# Searching over biaxial strain in the (0001) plane for a target Fermi velocity in TaWN2 (P-6m2)

For TaWN2 (P-6m2) I wanted the biaxial strain in the (0001) plane at which the Fermi velocity reaches 6.272 ×10⁵ m/s, within 0.040 ×10⁵ m/s. I searched for it with LDA calculations in Quantum ESPRESSO 7.5. The settings are limited to -3.6, -2.4, -1.2 and 0 %, so any run has to use one of them.

The search began at 0 %, with a result of 5.658 ×10⁵ m/s.

My first run used a setting at one end of the available range, and its value was already too low. That left only the settings on one side, so I ran −1.2 % next, which gave 5.976 ×10⁵ m/s.

A linear estimate from the last two runs points to about −2.3 %. I used −2.4 %, the closest available setting, and it gave 6.268 ×10⁵ m/s.

Since this lies within the tolerance, no further runs were needed. The search took three runs in total.